Calculations with PBEsol in the unnamed code are used to find the share of Cu replaced by Ta at which Al2Cu (I4/mcm) has a lattice parameter c of 4.899 Å, to within 0.010 Å. At settings other than 0, 6.25, 12.5 and 25 %, no runs could be done.

At 6.25 %, the first calculation gives 4.819 Å. The value is too low. Since a single run does not show the direction, a second run follows at 25 %, giving 5.067 Å.

A straight line through the last two runs reaches the target at about 12.3 %. The nearest available setting is 12.5 %, which gives 4.901 Å. The result lies close enough to 4.899 Å to count as a match, and the search stopped here.

All of these runs are collected in the following table in the order they were carried out.

| share replaced (%) | c (Å) |
|---|---|
| 6.25 | 4.819 |
| 25 | 5.067 |
| 12.5 | 4.901 |